# A search through crystals that contain iodine for a given band gap

The task is to find a crystal among 11 crystals that contain iodine whose band gap is 1.322 eV. A deviation of 0.050 eV is allowed. We calculate one candidate after another with PBEsol in GPAW 26.7.0. The crystal structures were relaxed beforehand with rev-vdW-DF2. We already have the mean atomic mass of each candidate. The table shows these values.

```
candidate,mean atomic mass (u)
SeSI4 (Cmmm),103
FeI2 (CdI2 type),103
SrPbAsI (R3m),124
In4Se2SI (Cm),97
PbIBr (P3m1),138
CoNiSbI (P3m1),92
CoNiAsI (P3m1),80
In2PI (P-6m2),97
CoNiPI (P3m1),69
InI (Cmcm),121
SrPbSbI (R3m),136
```

The choice is guided by earlier results for crystals that contain iodine. In those, the mean atomic mass and the band gap mostly increase together. A higher mean atomic mass therefore points to a larger band gap.

First comes SeSI4. The calculated band gap is 0.641 eV. We are below the target. Next is InI, with a higher mean atomic mass of 121 u. Its result is 1.121 eV. The last two results give a linear estimate. The target should lie at a mean atomic mass of about 129 u. Among those left, SrPbAsI is closest at 124 u. It yields 1.347 eV. This is the crystal we were looking for. The search stops here.